## Locating a required maximum zone-centre phonon frequency without LO shift among crystals that contain barium

This search aims to identify, among 14 crystals that contain barium, one whose maximum zone-centre phonon frequency without LO shift equals 370 cm⁻¹ within 20 cm⁻¹. The maximum zone-centre phonon frequency without LO shift of each candidate is computed individually with PBE in the unnamed code.

Values of the mean nearest-neighbour distance from earlier calculations are available for all candidates and are collected below.

| candidate | mean nearest-neighbour distance (Å) |
|---|---|
| Ba2H3S6N (P-62m) | 1.7892 |
| BaSr2MgSi2O8 (P-3m1) | 1.8652 |
| BaClF (P4/nmm) | 2.8636 |
| BaZrS3 (P6_3/mmc) | 2.7421 |
| BaSrHfPbO6 (Pmm2) | 2.2352 |
| Ba2TiSnO6 (P4/mmm) | 2.1849 |
| Ba2ZrTiO6 (P4mm) | 2.1886 |
| Ba2TaAlO6 (Fm-3m) | 2.1649 |
| BaSrHfTiO6 (F-43m) | 2.1757 |
| Ba2NaLaTi4O12 (P4/mmm) | 2.1279 |
| Ba2ZrTiO6 (Amm2) | 2.1343 |
| BaTiO3 (P6_3/mmc) | 2.1540 |
| Ba2ZrSnO6 (P4/mmm) | 2.2641 |
| Ba2ZnMoO6 (Fm-3m) | 2.1503 |

Earlier results show a trend for crystals that contain barium: those with a larger mean nearest-neighbour distance mostly have a lower maximum zone-centre phonon frequency without LO shift. Candidates are chosen with this in mind.

The first candidate is Ba2TaAlO6, with a calculated maximum zone-centre phonon frequency without LO shift of 751 cm⁻¹.

The result lies above the target. Moving to a larger mean nearest-neighbour distance, the next candidate is Ba2ZrSnO6 (2.2641 Å), which gives 678 cm⁻¹.

The straight line defined by the two most recent results reaches the target at a mean nearest-neighbour distance near 2.6826 Å. Accordingly, BaZrS3 is calculated next, its mean nearest-neighbour distance of 2.7421 Å being the closest among those left. The result is 360 cm⁻¹.

The crystal thus meets the target of 370 cm⁻¹, and the search concludes.